### Locating a wanted effective electron mass among crystals of space group P3m1

Calculations with r2SCAN in the unnamed code are used to search 9 crystals of space group P3m1 for one whose effective electron mass comes to 0.400 mₑ, allowing a deviation of 0.010 mₑ, with one candidate calculated at a time. For each of the candidates, the band gap is known from previous calculations, as summarised in the table that follows.

```
candidate,band gap (eV)
Mg2ZnCdTe4,1.7
Al3GaIn2P6,1.5
ScIn3N4,0.9
YGa2N3,1.7
AlGaBP3,1.3
Zn2Cd2Te3Se,0.7
SiSnC2,2.0
YAlGaN3,1.4
AlGaInAs3,0.6
```

Among crystals of space group P3m1, a larger band gap has mostly gone together with a larger effective electron mass in earlier results, which provides a guide for the search.

The first candidate is AlGaInAs3, and its effective electron mass is calculated to be 0.060 mₑ. The result lies below the target, so the next candidate should have a larger band gap. This is Mg2ZnCdTe4, whose band gap is 1.7 eV, and it yields 0.149 mₑ. With the value too low, the next choice is SiSnC2, which has a larger band gap of 2.0 eV and gives 0.404 mₑ. The search concludes with SiSnC2, which reaches 0.404 mₑ and so meets the target of 0.400 mₑ after three runs.